For NaLiGa2Te4 (I-4), the mean nearest-neighbour distance should be 2.6785 Å, within 0.0020 Å. Which thickness of a film with (100) faces gives this? SevenNet-l3i5 calculations in SevenNet 0.13.0 are used to find out. Runs are possible only at 6.8, 10.1, 13.5 and 16.9 Å.

First run: 16.9 Å. Result: 2.6954 Å. Run one used an end setting and came out too high. That leaves settings on one side only. Next is 13.5 Å, which gives 2.6789 Å. The result is close enough to 2.6785 Å. The search ends after two runs.